Question: which share of S replaced by Se gives GeSnS4 (I-4) an effective electron mass of 0.32 mₑ, within 0.01 mₑ? It is answered by runs with PBE+D3(BJ) in VASP 6.6.1. All structures come from an earlier relaxation with PBEsol, a different method. At settings other than 0, 25, 50 and 75 %, no runs are possible.

Starting at 75 %, the result is 0.23 mₑ.

Result of the first run: too low, at an extreme setting. That leaves the settings on one side only. Next: 25 %, which gives 0.31 mₑ. Since this lies within the tolerance of the target value, no further runs are needed.